**Matching a target elastic constant C13 across crystals that contain aluminium**

Which of 12 crystals that contain aluminium has an elastic constant C13 of 110.70 GPa, within 4.00 GPa? We calculate the elastic constant C13 one candidate at a time with SevenNet-l3i5 in SevenNet.

For each candidate, we already know the volume per atom from previous calculations. The table collects these values.

| candidate | volume per atom (Å³) |
|---|---|
| AlIn4P5 (R3m) | 25.269 |
| LaAlGa2S6 (P4/mmm) | 21.225 |
| Al2SnC2 (P-3m1) | 13.548 |
| Al7Co4Ag3 (P3m1) | 14.790 |
| Al4CoNiPd2 (I4mm) | 13.267 |
| Mg3AlInO6 (R3m) | 11.820 |
| Al5Sb4As (R3m) | 29.005 |
| LaAlGe (I4_1md) | 23.671 |
| Al3NiRh (P3m1) | 14.791 |
| AlNiCuIr (R3m) | 12.614 |
| LaLuAl2O6 (P4/mmm) | 10.492 |
| AlGaInN3 (I4mm) | 11.341 |

The choice of candidates follows earlier results for crystals that contain aluminium, in which those with a larger volume per atom mostly show a lower elastic constant C13.

Our first calculation, for Al5Sb4As, yields 37.23 GPa.

The result is too low. Next comes Al3NiRh, whose volume per atom is smaller at 14.791 Å³, and it yields 109.65 GPa.

This crystal matches the target of 110.70 GPa, and the search ends.